We ask which of 11 crystals of space group P3m1 has a maximum zone-centre phonon frequency without LO shift of 989.4 cm⁻¹, within 30.0 cm⁻¹. The maximum zone-centre phonon frequency without LO shift is calculated with rev-vdW-DF2 in VASP, one candidate at a time. Earlier calculations provide the mean nearest-neighbour distance for all of the candidates, summarised in the table that follows.

\begin{tabular}{lr}
\hline
candidate & mean nearest-neighbour distance (Å) \\
\hline
PtTeO & 2.43 \\
GaInSb2 & 2.73 \\
MgGeN2 & 1.89 \\
WMoTe3Se & 2.68 \\
CdGeSe & 2.80 \\
WMoTe3S & 2.64 \\
TiWTe3Se & 2.69 \\
AlBCO & 1.71 \\
W2Te2SeS & 2.58 \\
AlSiPS & 2.30 \\
InBPN & 2.08 \\
\hline
\end{tabular}

Among crystals of space group P3m1, a larger mean nearest-neighbour distance has mostly gone together with a lower maximum zone-centre phonon frequency without LO shift in earlier results, and the search makes use of this.

We begin with PtTeO, for which the calculation gives 293.4 cm⁻¹.

Being below the target, this result leads us to AlBCO, which has a smaller mean nearest-neighbour distance of 1.71 Å. The calculation returns 990.2 cm⁻¹.

That crystal meets the target within the tolerance, so the search concludes here, having taken two runs.